We looked among 11 crystals of space group I4/mmm for one whose formation energy came to −2.192 eV/atom, within 0.080 eV/atom, calculating one candidate after another with SevenNet-l3i5 in SevenNet 0.13.0.

The known mean atomic mass of the candidates is shown in the following table.

| candidate | mean atomic mass (u) |
|---|---|
| SrNi2As2 | 71.0 |
| Hf3C2N | 95.6 |
| Ba3Zr2Te7 | 124.0 |
| Li4CuF5 | 18.6 |
| SrLi2Ta2O7 | 47.9 |
| SrLi2Ta2Te7 | 113.0 |
| YScIn2N4 | 52.4 |
| Hf2Au | 184.7 |
| TaNbAl2Pb4O12 | 67.4 |
| Sc2GaN3 | 33.6 |
| Cs2CdCl2F2 | 69.6 |

Previous calculations on crystals of space group I4/mmm had shown a tendency for the formation energy to be higher when the mean atomic mass was higher. That tendency guided which candidate came next.

Hf2Au was calculated first. Its formation energy came to −0.445 eV/atom.

With the result too high, the next pick was Hf3C2N, whose mean atomic mass was lower at 95.6 u. It gave −1.316 eV/atom.

The value was too high, pointing to a lower mean atomic mass. The next candidate, SrLi2Ta2O7 with 47.9 u, gave −2.807 eV/atom.

The last two points, on a straight line, placed the target at a mean atomic mass of about 67.6 u. Among those left, TaNbAl2Pb4O12 with 67.4 u came closest. Its result was −2.138 eV/atom.

This crystal met the target, and the search ended there.